## Selecting among crystals that contain zinc by shear modulus

The task is to find which of 12 crystals that contain zinc has a shear modulus of 13.3 GPa, within 2.0 GPa. The shear modulus is computed with MACE-MPA-0 in MACE, one candidate at a time. The mean nearest-neighbour distances of the candidates, known from earlier calculations, are as follows:

| candidate | mean nearest-neighbour distance (Å) |
|---|---|
| ZnSiO3 (R-3) | 1.83 |
| HfTaZnRe (F-43m) | 2.79 |
| Zn5CuO6 (Cm) | 1.99 |
| MnZnCd2S4 (Cm) | 2.43 |
| Mg2ZnCuO4 (Amm2) | 1.96 |
| Mg2ZnCuO4 (P4/mmm) | 2.12 |
| Zn3In2Ni3 (Pmm2) | 2.56 |
| ZnHgPb6Se8 (P2/m) | 2.78 |
| ZnGeO3 (R-3) | 1.92 |
| Mg2Zn2HgO5 (R3m) | 2.02 |
| KZn4PO3 (P-6m2) | 2.11 |
| LuZnAlPd (F-43m) | 2.84 |

We rely on a trend seen earlier for crystals that contain zinc: where the mean nearest-neighbour distance is larger, the shear modulus is mostly lower. This helps decide which candidate comes next. The first candidate is Mg2Zn2HgO5, and its shear modulus comes out at 33.2 GPa. Too high. We move to a crystal with a larger mean nearest-neighbour distance, namely MnZnCd2S4 (2.43 Å), which gives 17.9 GPa. The last two results, joined by a straight line, indicate a mean nearest-neighbour distance of about 2.55 Å. The next candidate is therefore Zn3In2Ni3, whose mean nearest-neighbour distance of 2.56 Å is closest, and the calculation gives 31.4 GPa. The rule of thumb failed for Zn3In2Ni3, whose result moved away from the target. Mean nearest-neighbour distance is only part of the picture, and the search goes on. Since the value is too high, the next choice is LuZnAlPd, whose mean nearest-neighbour distance of 2.84 Å is larger. It yields 13.8 GPa. This is close enough to the target, and the search among the candidates ends here after four runs.